## Volume per atom of Si7Ge (R-3m) as a function of biaxial strain in the (0001) plane

We look for the biaxial strain in the (0001) plane at which Si7Ge (R-3m) has a volume per atom of 22.003 Å³. A deviation of up to 0.040 Å³ is accepted. Each run is an r2SCAN calculation with GPAW 26.7.0. The list of possible settings is fixed: 0, +0.8, +1.6 and +2.4 %. Runs at other settings are not possible.

Run 1 is at 0 % and gives 21.708 Å³. The search stands at a value that is too low. It is known that stretching a crystal usually gives it more volume. Following that, the next setting is +1.6 %. It gives 22.264 Å³. A linear estimate from the last two points puts the target near +0.85 %. We run +0.8 %, the closest setting. It gives 21.987 Å³. The result falls within the tolerance. The search is done, with three runs in total.